Finding the pressure at which Ge3Sn3As8 (R-3m) reaches a target volume per atom

At which pressure does the volume per atom of Ge3Sn3As8 (R-3m) reach 23.505 Å³, within 0.040 Å³? This question is answered by calculations with r2SCAN+D3(BJ)-ATM in the unnamed code. Each run must use one of the following settings: 0, 0.5, 1 and 2 GPa.

Starting at 1 GPa, the value comes out as 23.829 Å³. Because the current value is too high and pressure lowers the volume per atom, the setting is moved accordingly. The run at 2 GPa gives 23.494 Å³. This result lies within the tolerance of the target, and the search ends here. An interpolation between the runs places the exact value of 23.505 Å³ at about 1.967 GPa.